Calculations with SevenNet-0 in SevenNet were used to find the share of S replaced by Se that brought the volume per atom of LiGaS2 (I-42d) to 24.199 Å³, within 0.200 Å³. Runs were possible only at 0, 25, 50, 75 and 100 %.

First run at 50 %: 22.270 Å³. Since the value was too low and one run gave no direction, the next run was placed at 75 %. Result: 23.257 Å³.

Fitting a straight line to the last two runs gave about 99 %. The closest setting on hand, 100 %, was run next and gave 24.251 Å³. The search ended here, since the result was inside the tolerance. Total: three runs.